At which pressure does the density of Ga3B2SbAs3N3 (P31m) reach 5.87 g/cm³, within 0.01 g/cm³? This question is answered by calculations with PET-OMat-S in UPET. Each run must use one of the following settings: 0, 1.5, 3 and 4.5 GPa.

The run at 0 GPa serves as a starting point and gives 5.60 g/cm³.

Because the current value is too low and pressure raises the density, the setting is moved accordingly. The run at 1.5 GPa gives 5.69 g/cm³.

According to a straight line through the last two points, the target lies at roughly 4.5 GPa. At 4.5 GPa, the nearest available setting, the value is 5.87 g/cm³.

At 4.5 GPa the value of 5.87 g/cm³ is close enough to the target, and the search is complete.